The elastic constant C11 across crystals of space group I-4m2 that contain phosphorus and the crystal closest to a target

Target: an elastic constant C11 of 93 GPa, with a tolerance of 6 GPa, from a pool of 11 crystals of space group I-4m2 that contain phosphorus. We calculate candidates one by one with MACE-MPA-0 in MACE.

For each candidate, the mean nearest-neighbour distance is already known from earlier calculations, as listed here.

```
candidate   mean nearest-neighbour distance (Å)
In5AsP4                                    2.60
Ga5As4P                                    2.46
GaIn4As4P                                  2.61
Ga3Sb2P                                    2.55
LuCoCuP2                                   2.41
Ga3AsP2                                    2.41
Al3Ga4As6P                                 2.46
AlGa2AsP2                                  2.40
AlB2PN2                                    1.75
AlIn2AsP2                                  2.51
CaNiCuP2                                   2.47
```

We can use what is known for crystals of space group I-4m2 that contain phosphorus. In earlier results, those with a larger mean nearest-neighbour distance mostly had a lower elastic constant C11, so that is how we pick.

First up is AlB2PN2, which gives 314 GPa.

Too high, which points to a larger mean nearest-neighbour distance. AlIn2AsP2, at 2.51 Å, gives 123 GPa.

Above the target, so a larger mean nearest-neighbour distance is next: GaIn4As4P with 2.61 Å. Result: 94 GPa.

The search stops with this crystal, since it is the one we were looking for.